Which of 11 crystals that contain bromine has a maximum zone-centre phonon frequency without LO shift of 224.25 cm⁻¹, within 6.00 cm⁻¹? Candidates were calculated one at a time with PBEsol in VASP. Values of the mean nearest-neighbour distance from earlier calculations are given below for all candidates.

```
candidate                   mean nearest-neighbour distance (Å)
Ni2AsBr (P-4m2)                                           2.301
Na2OsBr6 (Fm-3m)                                          2.706
CsSrBr3 (cubic perovskite)                                3.196
CsCaI2Br (Pmmm)                                           3.172
SrHgAsBr (Pmm2)                                           2.812
In4BrCl3 (P4/mmm)                                         3.248
LiCuBrF (P3m1)                                            2.071
CsCdBr3 (P6_3/mmc)                                        2.977
K2Ca2BrCl5 (Cmmm)                                         2.804
TlBr (CsCl type)                                          3.390
CsRbGe2Br6 (Pm)                                           2.708
```

The candidates were ordered using earlier results for crystals that contain bromine: in those, a larger mean nearest-neighbour distance mostly meant a lower maximum zone-centre phonon frequency without LO shift. First, Ni2AsBr was calculated: 325.43 cm⁻¹. Too high, so the search moved to a larger mean nearest-neighbour distance, choosing Na2OsBr6 at 2.706 Å. It gave 233.06 cm⁻¹. Drawing a straight line through the last two results gave a mean nearest-neighbour distance of about 2.745 Å. CsRbGe2Br6, at 2.708 Å, was closest among those left and gave 219.70 cm⁻¹. The crystal sought had been found, after three runs.